Tuning the strain normal to the plane of LuYTa2O8 (P2) by biaxial strain in the (010) plane

We search for the biaxial strain in the (010) plane that brings the strain normal to the plane of LuYTa2O8 (P2) to -1.3 % ± 0.2 %, using r2SCAN in VASP. Runs are restricted to -2.4, -1.2, +1.2 and +2.4 %, with no intermediate settings possible.

The search begins at -2.4 %, with a result of 2.5 %. The search moves to -1.2 %, because the value is too high and a crystal that is stretched in a plane usually gets thinner across it. The result there is 1.2 %. A straight line through the last two runs reaches the target at about +1.1 %. The nearest available setting is +1.2 %, which gives -1.2 %. The tolerance is met, and the search concludes.

The table gives every run in the order of execution.

| strain (%) | normal strain (%) |
|---|---|
| -2.4 | 2.5 |
| -1.2 | 1.2 |
| 1.2 | -1.2 |